## Search over uniaxial strain along z for a chosen shortest interatomic distance of HgTe (zinc blende)

Question: at which uniaxial strain along z does the shortest interatomic distance of HgTe (zinc blende) reach 2.841 Å, within 0.001 Å? Answered with r2SCAN calculations in the unnamed code. Only the settings -1.5, -1, -0.5 and 0 % are open for runs.

At 0 % the calculation gives 2.846 Å. Current value: too high. It is known that stretching a crystal usually moves its atoms apart. This points to −1 % as the next setting, and it gives 2.836 Å.

From a linear estimate, the target lies at about −0.50 %. Running the nearest setting, −0.5 %: 2.841 Å. This meets the target within the tolerance, and no further runs are needed.

The runs described so far, in the order they were made:

| strain (%) | shortest distance (Å) |
|---|---|
| 0 | 2.846 |
| −1 | 2.836 |
| −0.5 | 2.841 |